**Selecting from crystals that contain chromium by transverse speed of sound**

The question was which of 12 crystals that contain chromium came to a transverse speed of sound of 1.92 km/s, within 0.10 km/s. Candidates were calculated one after the other with PET-OMat-S in UPET 0.3.1.

The table gives the known mean atomic mass of every candidate.

<table>
<tr><th>candidate</th><th>mean atomic mass (u)</th></tr>
<tr><td>Cr3Ga2Mo3 (R32)</td><td>73</td></tr>
<tr><td>HfCrGa4 (Pmmm)</td><td>85</td></tr>
<tr><td>Hf4TiCrC2N4 (Amm2)</td><td>74</td></tr>
<tr><td>CrMo3N4 (P-3m1)</td><td>49</td></tr>
<tr><td>Cr2Cu2C (P4/mmm)</td><td>49</td></tr>
<tr><td>Ta4CrC5 (R-3m)</td><td>84</td></tr>
<tr><td>CrCoTe4 (P2_1/c)</td><td>104</td></tr>
<tr><td>HfNb2CrC4 (R3m)</td><td>58</td></tr>
<tr><td>Cr3Mo3Pb2 (R32)</td><td>107</td></tr>
<tr><td>CrCdTeSe (R3m)</td><td>93</td></tr>
<tr><td>CrFeNiPt (P4mm)</td><td>90</td></tr>
<tr><td>ZrCrMo4N6 (P3m1)</td><td>51</td></tr>
</table>

The next candidate was chosen using earlier results for crystals that contain chromium, in which a higher mean atomic mass mostly came with a lower transverse speed of sound.

First candidate: CrCoTe4. Its transverse speed of sound came out as 2.68 km/s. To bring the value down toward the target, a higher mean atomic mass was tried: Cr3Mo3Pb2, at 107 u, which gave 1.91 km/s. That matched the target of 1.92 km/s within the tolerance, and the search among crystals stopped here.